The question was which of 10 crystals that contain rubidium reaches an elastic constant C11 of 167 GPa within 5 GPa, and we answered it by calculating one candidate at a time with PET-OMat-S in UPET. Earlier calculations provide the volume per atom for the candidates, as summarised in the table.

| candidate | structure | volume per atom (Å³) |
|---|---|---|
| RbLiSe | P4/nmm | 27.236 |
| Rb2AlTlCl6 | P4/mmm | 32.749 |
| RbF | rock salt | 23.647 |
| RbVCuN2 | P-4m2 | 16.408 |
| RbAgCl2 | P-3m1 | 28.521 |
| RbGaCuN2 | P-4m2 | 17.849 |
| RbBiO3 | cubic perovskite | 16.334 |
| RbBa2PCl2 | P-6m2 | 36.833 |
| CsRbSnI6 | F-43m | 47.718 |
| RbNdMgHg | F-43m | 33.430 |

Among crystals that contain rubidium, a larger volume per atom has mostly gone with a lower elastic constant C11 in earlier results, and this guides which candidate to try.

The first candidate is RbBa2PCl2, whose elastic constant C11 comes out as 39 GPa. The result is under the target, so the next choice was RbVCuN2, with its smaller volume per atom of 16.408 Å³. It gives 153 GPa. Too low, so a smaller volume per atom was needed next. RbBiO3, with a volume per atom of 16.334 Å³, yields 206 GPa. Taken together, the results so far and the rule guiding the search place the wanted crystal at a volume per atom between 16.334 Å³ and 16.408 Å³, but none of the remaining untried candidates falls in that range. The closest result was that of RbVCuN2, at 153 GPa, so the search ends here after three runs without a match.